Here the task was to find, among 9 crystals of space group P4/mmm, a crystal with a density of 6.106 g/cm³ (tolerance 0.200 g/cm³). We worked through them one by one with PBE calculations in VASP. For every candidate the mean atomic mass was on hand from the start, listed in the table below.

| candidate | mean atomic mass (u) |
|---|---|
| In4O | 95 |
| Mg3Te | 50 |
| Ga2Ge3O | 62 |
| Ti3Al3Cu2 | 44 |
| CaInH | 52 |
| Ti2BN | 30 |
| W3Si2 | 122 |
| La2AsN | 92 |
| CdHg5Te6 | 157 |

We relied on a trend from earlier results for crystals of space group P4/mmm: a higher mean atomic mass mostly came with a higher density.

We started with CaInH, which gave 2.828 g/cm³.

It was too low, so we went for a crystal with a higher mean atomic mass. That was In4O, at 95 u, and it came out at 6.347 g/cm³.

Joining the last two results with a straight line, we put the target at a mean atomic mass of roughly 92 u. We took La2AsN, the closest one left at 92 u, and got 6.153 g/cm³.

That matched 6.106 g/cm³, which made this the crystal we had been after.